### Searching crystals that contain silicon for a wanted longitudinal speed of sound

Here the candidates are 10 crystals that contain silicon, and the target is a longitudinal speed of sound of 6.700 km/s within 0.100 km/s. We compute it with MACE-MPA-0 in MACE 0.3.16 for one crystal at a time.

Earlier calculations give the volume per atom of each candidate, as listed in the table below.

```json
[
  {"candidate": "Sc2Si2O7", "structure": "C2/m", "volume per atom (Å³)": 11.9},
  {"candidate": "Pd3Ir3Si2Ge", "structure": "P-6", "volume per atom (Å³)": 14.5},
  {"candidate": "Si6GeSn4C", "structure": "Pc", "volume per atom (Å³)": 22.4},
  {"candidate": "Sr3SiO", "structure": "Imma", "volume per atom (Å³)": 25.6},
  {"candidate": "Ir8Si7Ge", "structure": "R3", "volume per atom (Å³)": 13.4},
  {"candidate": "Ni2PtRuSi4", "structure": "Pm", "volume per atom (Å³)": 13.4},
  {"candidate": "Nb2Mo2Si5Ge3", "structure": "Amm2", "volume per atom (Å³)": 14.7},
  {"candidate": "WSiC2", "structure": "P-4m2", "volume per atom (Å³)": 11.6},
  {"candidate": "TiPtSiGe", "structure": "Pmn2_1", "volume per atom (Å³)": 16.2},
  {"candidate": "Ti3Ni3Si2Ge", "structure": "P-62m", "volume per atom (Å³)": 13.5}
]
```

In earlier work on crystals that contain silicon, crystals with a larger volume per atom mostly had a lower longitudinal speed of sound. We rely on this trend, within crystals that contain silicon, to pick the next candidate. The first calculation, for Nb2Mo2Si5Ge3, gives 7.205 km/s. That is too high, so the next candidate has a larger volume per atom: Si6GeSn4C, with 22.4 Å³. It gives 4.450 km/s. The linear estimate through the last two points is a volume per atom of about 16.1 Å³. We calculate TiPtSiGe, whose volume per atom of 16.2 Å³ is closest, and get 4.786 km/s. The search ends here without a match. From the results so far and the rule we used to guide the search, the crystal we want should have a volume per atom between 14.7 Å³ and 16.2 Å³, but none of the untried candidates falls in that range. The closest result was that of Nb2Mo2Si5Ge3, at 7.205 km/s.